# Tuning the volume per atom of GaIn3SbAs3 (Pmm2) by biaxial strain in the (001) plane

At which biaxial strain in the (001) plane does the volume per atom of GaIn3SbAs3 (Pmm2) come to 28.913 Å³, to within 0.040 Å³? Calculations with PET-OMat-S+D3(BJ) in UPET are used to find out. Calculations are available only at the following settings: -1, 0, +1 and +2 %.

A first calculation at 0 % yields 28.666 Å³.

The last value is too low. Because stretching a crystal usually gives it more volume, the search moves to +1 %. The result there is 28.904 Å³.

This is within the tolerance, and the search ends.